A net spin moment per atom of 1.29 μB, with a tolerance of 0.02 μB, is to be found among 10 crystals that contain manganese. Each candidate is calculated separately with optB88-vdW in SIESTA 5.4.2. The structures used were not relaxed with the present method but had been relaxed earlier with PBEsol. Earlier calculations provide density of states near the Fermi level for all candidates, as summarised below.

<table>
<tr><th>candidate</th><th>structure</th><th>DOS within 0.2 eV of the Fermi level (states/eV per atom)</th></tr>
<tr><td>MnFeCo3Pd3</td><td>Amm2</td><td>0.960</td></tr>
<tr><td>MnGa2Ir</td><td>P4/mmm</td><td>0.389</td></tr>
<tr><td>Mn2CdNi4Si</td><td>R-3m</td><td>0.625</td></tr>
<tr><td>Mn3FeTe4</td><td>P-3m1</td><td>0.752</td></tr>
<tr><td>MnFeNi5Pt</td><td>P4/mmm</td><td>0.767</td></tr>
<tr><td>Mn2ZnNi4Si</td><td>R-3m</td><td>0.615</td></tr>
<tr><td>Mn2CoRhGe2</td><td>P-6m2</td><td>0.700</td></tr>
<tr><td>MnFeNi3Pd3</td><td>Amm2</td><td>0.672</td></tr>
<tr><td>Mn2Ni4HgSi</td><td>R-3m</td><td>0.620</td></tr>
<tr><td>Mn2CoRuGe2</td><td>P-6m2</td><td>0.712</td></tr>
</table>

For crystals that contain manganese, earlier results show that a higher density of states near the Fermi level mostly goes with a larger net spin moment per atom. This was used to guide the choice. Starting with Mn2CoRhGe2, a value of 1.01 μB is found. This is too low, so a crystal with a higher density of states near the Fermi level is taken next: MnFeCo3Pd3, with a density of states near the Fermi level of 0.960 states/eV per atom. It gives 1.53 μB. From a straight line through the two most recent results, a density of states near the Fermi level of about 0.840 states/eV per atom is expected to meet the target. MnFeNi5Pt, with 0.767 states/eV per atom, is nearest among those left and yields 1.21 μB. The search is concluded without a match. Based on the results so far and the selection rule used, the sought crystal should have a density of states near the Fermi level between 0.767 states/eV per atom and 0.960 states/eV per atom, but none of the untried candidates falls in that range. The closest result, 1.21 μB, was obtained for MnFeNi5Pt.